Let me now determine at which share of Te replaced by S the density of ZnTe (zinc blende) equals 5.597 g/cm³ to within 0.080 g/cm³. I calculate it with Stillinger-Weber, running LAMMPS. My calculations are limited to the following settings: 0, 25, 50, 75 and 100 %.

To start, I take 25 % and get 5.382 g/cm³. That is too low, and a single run does not tell me which way to go, so I try 0 % next. This gives 5.644 g/cm³. The result lies within the tolerance of the target, so I am done after two runs. Interpolated between the runs, the setting for exactly 5.597 g/cm³ comes to about 4.5 %.